We look for the pressure that brings the maximum zone-centre phonon frequency without LO shift of SiC (P6_3mc) to 909.1 cm⁻¹ (tolerance 2.0 cm⁻¹), using PBEsol in Quantum ESPRESSO 7.5. Runs are possible only at 0, 4, 8 and 12 GPa.

At 8 GPa, the first result is 943.7 cm⁻¹. This exceeds the target, but one result cannot say which way to move. A second run at 0 GPa gives 910.0 cm⁻¹. That is within the tolerance. The search ends after two runs.